**Choosing the pressure to tune the lattice parameter a of Al4CuPt (Cmmm)**

We searched for the pressure that brings the lattice parameter a of Al4CuPt (Cmmm) to 5.5681 Å within 0.0080 Å, using PET-MAD-S 1.6 in UPET. No setting other than 0, 3, 6, 9 and 12 GPa can be run.

The first run, at 0 GPa, gives 5.6983 Å. Because pressure usually shortens the lattice parameters, a result that is too high points to 6 GPa. That run gives 5.6068 Å.

From a straight line through the last two runs, the estimate is 8.5 GPa. The run at 9 GPa, nearest to it, gives 5.5700 Å. That matches 5.5681 Å within tolerance, so the search stops here, after three runs.